Which of 13 crystals that contain phosphorus comes to a shear modulus of 133 GPa, within 1 GPa? Calculations with r2SCAN in VASP, made one candidate at a time, answer this.

For each candidate, the volume per atom was already available from earlier calculations. These values are as follows.

\begin{tabular}{lr}
\hline
candidate & volume per atom (Å³) \\
\hline
Al4Sb3P (Pmm2) & 26.994 \\
RuAsP (Pmn2\_1) & 15.692 \\
Ga6SbAsP4 (C222) & 21.927 \\
InP (zinc blende) & 25.737 \\
In3SbAsP (Cm) & 29.584 \\
In4GeP2Te (I-42m) & 29.004 \\
Ga4SbP3 (Amm2) & 22.246 \\
Al2InP3 (Imm2) & 22.044 \\
Al4As3P (Pmm2) & 22.242 \\
In4PN3 (P-43m) & 17.869 \\
Ga3SbAsP (Cm) & 23.729 \\
Mg3P (Cu3Au type) & 18.625 \\
Al3P2N (I-4m2) & 16.452 \\
\hline
\end{tabular}

For crystals that contain phosphorus, earlier results indicate that the shear modulus is mostly lower where the volume per atom is larger. I chose the candidates accordingly. A first calculation for Al4Sb3P gave 36 GPa. As the result was below the target, the next candidate needed a smaller volume per atom. RuAsP, with 15.692 Å³, gave 134 GPa. The calculation for RuAsP gave 134 GPa, which meets the target of 133 GPa.